Aim of this series: pick out, from 12 crystals that contain indium, a crystal with a mean nearest-neighbour distance of 2.55 Å within 0.02 Å, calculating one candidate at a time with PET-OMat-S in UPET.

Candidates, with their mean atomic mass already known:

```
candidate   structure  mean atomic mass (u)
InNiAu2Sn        P3m1                137.23
Sc3AlInN5        Cmcm                 34.67
Ga3InN4        P4/mmm                 47.50
AlInAsP            Cc                 61.92
AlIn3As3P         R3m                 78.40
ScInO3           C2/m                 41.55
Al2Ga2InN5         Cm                 37.83
In5Sb3N2        I-4m2                 96.74
Al3In2As5         R3m                 68.52
In4PN3           P3m1                 66.53
Y6ScInN8         P2/m                 50.33
InCoNi       P6_3/mmc                 77.48
```

Among crystals that contain indium, a higher mean atomic mass had mostly gone with a larger mean nearest-neighbour distance in earlier results. The search was steered by this. First candidate: Sc3AlInN5. Its mean nearest-neighbour distance came out as 2.16 Å. To bring the value up toward the target, a higher mean atomic mass was tried: AlIn3As3P, at 78.40 u, which gave 2.56 Å. Its result lay within the tolerance, so this was the crystal looked for. The search ended after two runs.